# Search over biaxial strain in the (100) plane for a target volume per atom in TaNbW2S8 (Cm)

The target is a volume per atom of 18.37 Å³ for TaNbW2S8 (Cm), within 0.05 Å³. To find the biaxial strain in the (100) plane that gives it, runs with r2SCAN+D3(BJ) in the unnamed plane-wave code were made. For this search, the permitted settings are -3, -2, -1 and 0 % and no others.

The first run, at 0 %, gives 18.70 Å³. It is known that stretching a crystal usually gives it more volume. As the current value is too high, the next setting is -2 %, and it gives 18.03 Å³. According to a straight line through the last two runs, about -1.0 % should meet the target. The run at -1 %, the closest setting, gives 18.35 Å³. That is close enough to 18.37 Å³, so the search stops after three runs.